# Finding a crystal with a chosen elastic constant C44 among crystals of space group I-4m2 that contain silicon

Which of these 8 crystals of space group I-4m2 that contain silicon has an elastic constant C44 of 42.9 GPa, within 2.0 GPa? We find out by running SevenNet-0 in SevenNet 0.13.0 on one candidate at a time. Earlier calculations tell us the formation energy of all the candidates. Let us write them down.

```
candidate   formation energy (eV/atom)
HfNiPtSi2                        -0.77
Ti2SiGeO8                        -2.50
Zr2SiGeO8                        -2.81
Hf2SiGeO8                        -2.92
ZrCoRuSi2                        -0.80
TaSi4Ge5                          0.20
HfTiSiGeO8                       -2.68
LaTaSiGeO8                       -2.57
```

We lean on a trend from earlier results. In crystals of space group I-4m2 that contain silicon, the ones with a higher formation energy mostly show a lower elastic constant C44, and that tells us where to look.

We try Zr2SiGeO8 first and find 72.4 GPa. The result is above the target, so we go for a higher formation energy. With ZrCoRuSi2, at -0.80 eV/atom, we get 46.4 GPa. Fitting a straight line to the last two results, we land at a formation energy of roughly -0.53 eV/atom. Among those left, HfNiPtSi2 is closest with -0.77 eV/atom, and it gives 36.0 GPa. The target is 42.9 GPa, and the results plus the guiding rule place the wanted formation energy somewhere between -0.80 eV/atom and -0.77 eV/atom. When we check the candidates we have not run yet, none of them has a formation energy in that band. The search therefore ends here, with ZrCoRuSi2 closest at 46.4 GPa.